**Finding the pressure that gives LiSbS2 (Pmmm) a target lattice parameter b**

You vary the pressure for LiSbS2 (Pmmm) until its lattice parameter b comes to 3.51 Å within 0.01 Å. The calculations run in VASP 6.6.1 with PBEsol. Only the settings 0, 2, 4 and 8 GPa are available for runs.

At 8 GPa, the first calculation yields 3.43 Å. So far the result is too low. We know that pressure usually shortens the lattice parameters. This tells us which side to search, and the next run uses 2 GPa, which gives 3.55 Å. A linear estimate from the last two runs points to about 4.0 GPa. You take the closest setting, 4 GPa, and get 3.51 Å. With this result the search is complete.